Identifying a candidate with the required band gap among crystals that contain tin

Using VASP with LAK, the band gap is calculated for candidates from 9 crystals that contain tin, one at a time, until one reaches 1.467 eV within 0.100 eV. Prior to these calculations, all structures had been relaxed using r2SCAN.

The mean atomic mass is already known for every candidate and is listed below.

```json
[
  {"candidate": "SiSn3O8", "structure": "P2/m", "mean atomic mass (u)": 42.7},
  {"candidate": "Sn2TeSe", "structure": "R-3m", "mean atomic mass (u)": 111.0},
  {"candidate": "SiGeSn2O8", "structure": "Pmmn", "mean atomic mass (u)": 38.8},
  {"candidate": "HfSn3S8", "structure": "R-3m", "mean atomic mass (u)": 65.9},
  {"candidate": "Cu2AuSn", "structure": "Heusler", "mean atomic mass (u)": 110.7},
  {"candidate": "HfGeSnC", "structure": "P3m1", "mean atomic mass (u)": 95.5},
  {"candidate": "Nb2SnC", "structure": "P6_3/mmc", "mean atomic mass (u)": 79.1},
  {"candidate": "Sr2ZrSnO6", "structure": "I4/m", "mean atomic mass (u)": 48.1},
  {"candidate": "Mg4SnSe3S2", "structure": "R-3m", "mean atomic mass (u)": 51.7}
]
```

Previous results show a tendency, within crystals that contain tin, for a higher mean atomic mass to go with a smaller band gap. This informs the order in which candidates are examined. SiSn3O8 is taken first, and its band gap is 2.601 eV. With the value above the target, a candidate with a higher mean atomic mass is needed, and HfSn3S8 (65.9 u) gives 1.398 eV. That matches the target of 1.467 eV to within tolerance, so this crystal is the one sought, found after two runs.